## Finding the biaxial strain in the (001) plane at which SrNbO3 (cubic perovskite) reaches a given mean nearest-neighbour distance

The task is to determine at which biaxial strain in the (001) plane the mean nearest-neighbour distance of SrNbO3 (cubic perovskite) comes to 2.162 Å within 0.002 Å. Each run is a PBE calculation in GPAW. In this exercise the calculations can be carried out only at the settings -2.25, -1.5, -0.75 and 0 %, so the answer must be chosen from among these values.

A first calculation at 0 % yields 2.196 Å.

So far the value is too high. Since stretching a crystal usually moves its atoms apart, the next setting should lie on the side that corrects this, and we therefore try −1.5 %, which gives 2.173 Å.

The straight line through the two latest runs meets the target at about −2.22 %. Taking the nearest available setting, −2.25 %, we find 2.162 Å.

This is within the tolerance of the target, so the search ends here.